Calculations with r2SCAN in VASP are used to determine the pressure at which MgCd2Sn3O6 (P4mm) reaches a band gap of 0.230 eV, allowing a deviation of 0.010 eV. Before these calculations were carried out, the crystal structures had been relaxed with a different method, PBE+D3(BJ). Calculations are available only at 0, 1.5, 3 and 4.5 GPa, so the answer can be given only in terms of these settings.

Starting at 0 GPa, the first run returns 0.457 eV. The opening run used a setting at the limit of the range, and its value turned out to be too high. This left only one side of the range open, so the search moved on to 3 GPa, where the value was 0.269 eV. The direction was right but the step was too small, so the search moves on to 4.5 GPa, where the result is 0.226 eV. This falls within the tolerance around the target of 0.230 eV, so the search closes after three runs. If one interpolates between the runs, exactly 0.230 eV is expected at about 4.36 GPa.